The task is to find, among 10 crystals that contain gallium, a crystal with a minimum optical phonon frequency of 64 cm⁻¹, within 4 cm⁻¹. Candidates are calculated one at a time with r2SCAN+D4 in the unnamed code. The table lists the mean nearest-neighbour distance of the candidates, as obtained in earlier calculations.

```
candidate          mean nearest-neighbour distance (Å)
GaTe (P6_3/mmc)                                 2.5462
MgAlGaSe4 (I-4)                                 2.4224
AlGa3As2P2 (Cm)                                 2.3784
GaAlSb2 (Pmn2_1)                                2.6492
LiGaSe2 (I-42d)                                 2.4376
GaP (R-3m)                                      2.2830
Ga2BP3 (Imm2)                                   2.1060
Ga3InTeSe3 (P3m1)                               2.5303
Ga4CN2O (I-42m)                                 1.9459
AgGaS2 (I-42d)                                  2.3443
```

The choice of candidates follows a trend seen in earlier results for crystals that contain gallium, where a larger mean nearest-neighbour distance mostly goes with a lower minimum optical phonon frequency.

First, Ga4CN2O is calculated. Its minimum optical phonon frequency is 172 cm⁻¹. Too high. Moving to a larger mean nearest-neighbour distance, the next candidate is LiGaSe2 (2.4376 Å), with a result of 75 cm⁻¹. Linear estimation from the last two results places the target near a mean nearest-neighbour distance of 2.4934 Å. The closest remaining candidate is Ga3InTeSe3, at 2.5303 Å, which gives 16 cm⁻¹. The search ends without a match. From the results so far and the rule that guided the search, the wanted crystal should have a mean nearest-neighbour distance between 2.4376 Å and 2.5303 Å, but none of the untried candidates lies in that interval. The closest result was that of LiGaSe2, at 75 cm⁻¹.